Searching crystals that contain cadmium for a target density

Among 11 crystals that contain cadmium, which one has a density of 7.6 g/cm³, within 0.2 g/cm³? We calculate the density one candidate at a time with PBE in CP2K. For every candidate the mean atomic mass is already known, and here it is:

| candidate | mean atomic mass (u) |
|---|---|
| CdPb2Te2Se (P-3m1) | 143.5 |
| Li6CdCl8 (Fm-3m) | 29.2 |
| CdPtPb (P4/nmm) | 171.6 |
| InCd3 (Cu3Au type) | 113.0 |
| ZnCd2HgTe4 (P3m1) | 125.1 |
| CdCo2O4 (spinel) | 42.0 |
| Zn3Cd4Se7 (Imm2) | 85.6 |
| CdP2 (Pna2_1) | 58.1 |
| LiGaCdPt (F-43m) | 96.0 |
| V2ZnCdO7 (C2/m) | 35.6 |
| CdSn5O6 (Cm) | 66.8 |

We lean on earlier results for crystals that contain cadmium here, which show that those with a higher mean atomic mass mostly also have a higher density. The first candidate is CdP2, with a density of 4.0 g/cm³. The value is too low. The next choice is therefore InCd3, which has a higher mean atomic mass of 113.0 u, and its result is 7.7 g/cm³. With that result, close to 7.6 g/cm³, this crystal is the one the search was looking for.